At which thickness of a film with (100) faces does the density of states near the Fermi level of NbAsP (C2/m) reach 0.57 states/eV per atom, within 0.02 states/eV per atom? Calculations with PBEsol in CP2K answer this. The crystal structures were relaxed beforehand with r2SCAN. The available settings are 4, 7.9, 11.9 and 15.8 Å, and no other values can be run.

The first run, at 11.9 Å, gives 0.31 states/eV per atom. This is too low, and a single run does not show which way to go, so a second run is made at 4 Å. It gives 0.57 states/eV per atom. Since this value lies within the tolerance, no further run is needed.